I sought the biaxial strain in the (001) plane at which the volume per atom of Pb5Te4S (I4/mmm) reaches 33.5 Å³ within 0.1 Å³, using PBE calculations in VASP. Calculations can be carried out only at the following settings: -1.5, -0.75, 0, +0.75 and +1.5 %.

I started the search at +1.5 %, which gave 34.8 Å³. Given that stretching a crystal usually gives it more volume, and that the value so far was too high, the appropriate next setting was +0.75 %. At this setting I found 34.4 Å³. The last two runs, joined by a straight line, point to about -0.94 %. At -0.75 %, the closest available setting, I obtained 33.4 Å³. This meets the target: at -0.75 % the value is 33.4 Å³, reached after three runs.